## Searching among crystals that contain gallium for a given band gap

Which of 11 crystals that contain gallium has a band gap of 0.99 eV, within 0.05 eV? To find out, the band gap is calculated with PBE+D3 in PySCF 2.15.1 for one candidate at a time. The crystal structures had been relaxed beforehand with PBE+D3(BJ).

As a guide, the known mean atomic mass of each candidate is collected in the table that follows.

```
candidate          mean atomic mass (u)
Ga6PN5 (P-6m2)                     43.3
Ga2TeSe (P3m1)                     86.5
Ga4Te3S (P3m1)                     86.7
GaS (P6_3/mmc)                     50.9
Li2AlGaI8 (I-42m)                  93.8
GaSe (P-6m2)                       74.3
GaInSe2 (Pm)                       85.6
Ga2In2SeS3 (P3m1)                  68.0
LiGaI4 (P-4m2)                     97.4
GaInS2 (Pm)                        62.2
Ga4SeS3 (P3m1)                     56.8
```

Among crystals that contain gallium, a higher mean atomic mass has mostly gone together with a smaller band gap in earlier results, and the search makes use of this.

For LiGaI4, the first candidate, the calculation gives 0.00 eV. Being too low, the value points to a lower mean atomic mass. Accordingly, GaInS2 (62.2 u) is calculated next, giving 0.98 eV. The search ends here. For GaInS2 the value is 0.98 eV, close enough to 0.99 eV, and two runs were made in all.